Calculations with CP2K, using PBE+D4, are performed candidate by candidate in order to find which of 13 crystals that contain arsenic has a minimum direct gap of 0.296 eV, within 0.040 eV. The following table lists the known mean atomic mass of all candidates.

| candidate | mean atomic mass (u) |
|---|---|
| Al2InAs3 (P3m1) | 65.6 |
| KLaAl2As2 (Pm) | 63.6 |
| Al3Ga4As6P (R3m) | 60.0 |
| CsLaAl2As2 (Pm) | 79.3 |
| Al3SbAs2 (I-4m2) | 58.8 |
| As2Te2Se (R3m) | 96.8 |
| SrCd2As2 (P-3m1) | 92.5 |
| AlGa4As3P2 (R3m) | 59.3 |
| B4SbAsP2 (R3m) | 37.7 |
| AlGa2As2P (I-4m2) | 57.9 |
| RbLaAl2As2 (Pm) | 71.4 |
| AlGaSbAs (R3m) | 73.3 |
| AlInSbAs (Pmm2) | 84.6 |

Among crystals that contain arsenic, a higher mean atomic mass has generally gone together with a smaller minimum direct gap in earlier results. The search makes use of this.

First in line is As2Te2Se, with a calculated minimum direct gap of 0.213 eV.

As the result falls short of the target, the next candidate should have a lower mean atomic mass. SrCd2As2, with 92.5 u, yields 0.181 eV.

That SrCd2As2 moves the result away from the target indicates that the mean atomic mass is only a partial guide. The search is continued. The next candidate, AlInSbAs, has a lower mean atomic mass, namely 84.6 u, since the last result was too low. Its value is 0.184 eV.

This is too low, so a crystal with a lower mean atomic mass is taken next: CsLaAl2As2, whose mean atomic mass is 79.3 u. It gives 0.298 eV.

As the value lies within the tolerance of the target, this crystal is the one sought, found after four runs.